### On the strain along [001] under uniaxial stress required for a given Fermi velocity of TiNiSi2 (P4/mmm)

I searched for the strain along [001] under uniaxial stress that gives TiNiSi2 (P4/mmm) a Fermi velocity of 4.059 ×10⁵ m/s, accepting a deviation of 0.008 ×10⁵ m/s. All runs used PBEsol with GPAW. Calculations can only be run at the following settings: 0, +1, +2 and +3 %.

At 0 %, the calculation gives 4.228 ×10⁵ m/s. Since the starting point was an extreme setting and the result was too high, the search can only move in one direction. The next candidate is +1 %, and it yields 4.169 ×10⁵ m/s. Drawing a straight line through the two most recent points puts the target near +2.9 %, so the next run is at +3 %, the closest setting available, and it yields 4.062 ×10⁵ m/s. With the result inside the tolerance, the search stops at this point.

All of the runs discussed so far are collected in the following table, in the sequence in which they were performed.

| strain (%) | mean Fermi velocity (×10⁵ m/s) |
|---|---|
| 0 | 4.228 |
| 1 | 4.169 |
| 3 | 4.062 |